Searching crystals that contain silicon for a chosen minimum direct gap

The task is to find which of 12 crystals that contain silicon has a minimum direct gap of 4.5 eV, within 0.2 eV. The minimum direct gap is calculated for one candidate at a time with HSE06 in VASP 6.6.1. The crystal structures were relaxed beforehand with PBEsol, a different method from the one used for these values. Each candidate's mean atomic mass is known in advance. The values are:

\begin{tabular}{lr}
\hline
candidate & mean atomic mass (u) \\
\hline
Si3N4 (Fd-3m) & 20.04 \\
SiGeO4 (I4\_1/amd) & 27.45 \\
SiGeO4 (I4\_1md) & 27.45 \\
SiGeSn2 (P-4m2) & 84.53 \\
TiSi3O8 (Cmmm) & 21.68 \\
ScCuSi2O6 (C2/c) & 26.07 \\
Zr3SiO8 (R-3m) & 35.81 \\
Li4ZrTiSi2O10 (P4mm) & 21.28 \\
Si5GeN8 (I-4) & 23.22 \\
Si3SnO8 (P3) & 27.58 \\
CdSiN2 (R3m) & 42.13 \\
ZrSiC2 (Cm) & 35.83 \\
\hline
\end{tabular}

Among crystals that contain silicon, a higher mean atomic mass has mostly gone with a smaller minimum direct gap in earlier results, and the search uses this to choose the next candidate. The search begins with SiGeO4 (I4_1/amd), whose minimum direct gap is 4.1 eV. That is too low, so the next candidate has a lower mean atomic mass: Si5GeN8, with 23.22 u. It gives 5.4 eV. The linear estimate from the last two results is a mean atomic mass of about 26.15 u. We take ScCuSi2O6, the nearest candidate left with 26.07 u, and obtain 4.6 eV. That settles it after three runs: this crystal is the one we were looking for.